**Finding the biaxial strain in the (001) plane that gives NbIrGe (Pnma) a chosen volume per atom**

Which biaxial strain in the (001) plane gives NbIrGe (Pnma) a volume per atom of 15.969 Å³, within 0.020 Å³? To find out, we calculate the volume per atom with MACE-MPA-0 in MACE at several settings. We can carry out runs at -0.75, 0, +0.75 and +1.5 % and at no other settings.

We begin at 0 % and obtain 15.702 Å³. So far the value is too low. Physics gives a clear hint here: stretching a crystal usually gives it more volume. Following that hint, we move to +0.75 % and obtain 15.831 Å³. A linear estimate from the last two runs puts the target near +1.55 %. The nearest setting we can use is +1.5 %, and it gives 15.961 Å³. The run at +1.5 %, with 15.961 Å³, meets the target, and we stop after three runs.